Adjusting the pressure to reach a set density in Ta (bcc)

To establish the pressure that gives Ta (bcc) a density of 16.83 g/cm³ (tolerance 0.08 g/cm³), a series of r2SCAN calculations was performed with VASP 6.6.1. Runs are available at 0, 5, 10 and 20 GPa and at no other settings.

An initial calculation at 10 GPa returned 17.39 g/cm³. The value obtained so far was too high. Since pressure raises the density, the next run used 5 GPa, which gave 17.01 g/cm³. The change was in the correct direction but insufficient, and we therefore proceeded to 0 GPa, which yielded 16.61 g/cm³. Although the target of 16.83 g/cm³ is bracketed by the results for 0 GPa and 5 GPa, two neighbouring settings, neither lies within the tolerance, so the search stops without a match. The closest result is 17.01 g/cm³, obtained with 5 GPa. Interpolating linearly, the target would be reached at roughly 2.7 GPa.